Here the target is a density of 9.10 g/cm³, within 0.20 g/cm³. There are 9 crystals that contain nickel to choose from. We work through them one at a time with CHGNet 0.3.0 in the chgnet package.

The mean atomic mass of each candidate is known in advance. Here it is.

| candidate | mean atomic mass (u) |
|---|---|
| Ni3Pd (P4/mmm) | 70.62 |
| FeNi (CsCl type) | 57.27 |
| TiZn3NiSiO8 (R3m) | 32.77 |
| CoNiSi4 (R-3m) | 38.33 |
| Sr2NiWO6 (I4/m) | 51.38 |
| Al3CoNi2 (P4/mmm) | 42.88 |
| Co2NiRu2Si10 (R3m) | 43.97 |
| ScNi (CsCl type) | 51.82 |
| NiB (Pnma) | 34.75 |

Earlier results for crystals that contain nickel show a pattern. Those with a higher mean atomic mass mostly have a higher density. This guides our choice.

The first candidate is CoNiSi4. Its density comes out at 4.89 g/cm³. A higher mean atomic mass should bring the value up. So we try Ni3Pd, at 70.62 u. The result is 9.77 g/cm³. This is above the target. Next comes FeNi, whose mean atomic mass is lower: 57.27 u. It gives 8.25 g/cm³. After three runs, the search stops without finding the crystal. The results and the guiding rule point to a mean atomic mass between 57.27 u and 70.62 u. No candidate left untried lies in that interval. The nearest was Ni3Pd, with 9.77 g/cm³.